Which strain along [11-20] under uniaxial stress gives Si6GeSnC6 (R3m) the volume per atom we want?

At which strain along [11-20] under uniaxial stress does the volume per atom of Si6GeSnC6 (R3m) reach 12.36 Å³, to within 0.02 Å³? Calculations with PBE in the unnamed code can answer that. The search is confined to -2, -1, 0, +1 and +2 %, as these are the only settings at which runs can be made.

A first calculation is made at 0 %. It returns 12.45 Å³. The result so far is too high, and physics points the way: stretching a crystal usually gives it more volume. Moving accordingly to −1 % gives 12.37 Å³. That meets the target within the tolerance, so no further runs are needed.